Calculations with PBEsol in VASP are used to identify which of 9 films that contain gallium has a band gap of 1.366 eV, to within 0.040 eV. They are done one candidate at a time. The table below lists the mean nearest-neighbour distance of every candidate, taken from earlier calculations.

```
candidate         crystal structure   film  mean nearest-neighbour distance (Å)
Al2GaInN4(11-20)               P3m1  8.1 Å                                 1.89
GaAs(110)               zinc blende  8.0 Å                                 2.44
Ga3In2As3P2(010)               Imm2  4.1 Å                                 2.40
GaIn2Te3(100)                  C2/m  6.4 Å                                 2.90
Ga2InSb3(100)                 I-4m2  4.4 Å                                 2.65
AlGaSbAs(11-20)                P3m1  6.2 Å                                 2.49
AlGa2P2N(11-20)                P3m1  3.6 Å                                 2.07
GaInO3(11-20)                   R3c  5.3 Å                                 1.96
Al4GaP5(100)                   Imm2  5.8 Å                                 2.34
```

Among films that contain gallium, a larger mean nearest-neighbour distance has mostly been found together with a smaller band gap in earlier results. The search makes use of this.

For AlGaSbAs(11-20), taken first, the result is 0.380 eV. Too low. We move to a smaller mean nearest-neighbour distance and take GaInO3(11-20), whose mean nearest-neighbour distance is 1.96 Å. The result is 1.391 eV. The result falls within the tolerance, and the search among the crystals stops here after two runs.